## Identifying, among crystals that contain selenium, a crystal with the required minimum direct gap

The question is which of 9 crystals that contain selenium has a minimum direct gap of 3.45 eV, to within 0.06 eV. The minimum direct gap is calculated for one candidate at a time with GPAW at the HSE06@PBE level. The calculations start from structures that had been relaxed with PBEsol. Each candidate's mean atomic mass is known from the outset and appears in the table that follows.

| candidate | structure | mean atomic mass (u) |
|---|---|---|
| Zn3Te2Se | Imm2 | 88.4 |
| LiInSe2 | I-42d | 69.9 |
| Zn4Te3Se | Pmm2 | 90.4 |
| MgZn2Se3 | Imm2 | 65.3 |
| Pb5Te2Se3 | C2/m | 152.8 |
| NaBiTeSe | R3m | 109.6 |
| CaSe | P6_3/mmc | 59.5 |
| Cd6Te5Se | P3m1 | 116.0 |
| Cd3TeSeS | Cm | 96.0 |

In earlier results for crystals that contain selenium, the mean atomic masses and minimum direct gaps have mostly moved in opposite directions, a higher mean atomic mass usually meaning a smaller minimum direct gap. The selection follows this pattern. The first candidate is LiInSe2, whose minimum direct gap comes out at 2.48 eV. To raise the result, a candidate with a lower mean atomic mass is needed, and CaSe (59.5 u) is calculated next, giving 3.41 eV. This is the crystal that was sought, and the search ends after two runs.